Ta6NbC7 (R-3m): finding the pressure that gives a chosen mean nearest-neighbour distance

For Ta6NbC7 (R-3m), the aim is a mean nearest-neighbour distance of 2.2171 Å within 0.0010 Å. The pressure is varied, and each setting is calculated with PBEsol in VASP. The calculations are restricted to the following settings: 0, 3, 6, 9 and 12 GPa.

We begin at 0 GPa, which yields 2.2195 Å. Because pressure usually brings the atoms closer together, a result that is too high tells us which side of the range to try next. We therefore choose 3 GPa and obtain 2.2132 Å. No setting among those available is within the tolerance. The results for the neighbouring settings 0 GPa and 3 GPa enclose the target of 2.2171 Å, and the nearer one is 0 GPa with 2.2195 Å. If the result varies linearly between them, the target corresponds to about 1.1 GPa.